I searched for the share of Sn replaced by In that gives GeSn (Pmma) a lattice parameter c of 6.1421 Å, accepting a deviation of 0.0100 Å. All runs used PBEsol with GPAW. Calculations can only be run at the following settings: 0, 6.25, 12.5 and 25 %.

At 25 %, the calculation gives 6.3940 Å. With the first run at the end of the available range giving a value that is too high, all remaining settings lie on one side of it. Of these, 6.25 % is tried next and gives 6.1882 Å.

Drawing a straight line through the two most recent points puts the target near 2.0 %, so the next run is at 0 %, the closest setting available, and it yields 6.1452 Å. That is close enough to the target of 6.1421 Å, and the search concludes after three runs.